# Biaxial strain in the (001) plane needed for a target volume per atom of ZrTi5N6 (C2/m)

Which biaxial strain in the (001) plane brings the volume per atom of ZrTi5N6 (C2/m) to 9.94 Å³, within 0.03 Å³? Calculations with PBE, done in the unnamed plane-wave code, settle this. Only the settings -3, -2, -1 and 0 % can be computed.

At -3 %, the first run gives 9.62 Å³. The value is too low. We know that stretching a crystal usually gives it more volume. So we move to -2 %. The result is 9.75 Å³. A linear estimate from the last two runs gives about -0.5 %. The run is made at -1 %, the nearest setting. Result: 9.89 Å³. The value moved toward the target but did not reach it. So the run at 0 % goes further. It gives 10.03 Å³. The target 9.94 Å³ falls between two neighbouring settings, -1 % and 0 %. Neither result is within the tolerance. The search stops here. The nearest result comes from -1 % and is 9.89 Å³. Interpolating linearly, the target would be reached at about -0.6 %.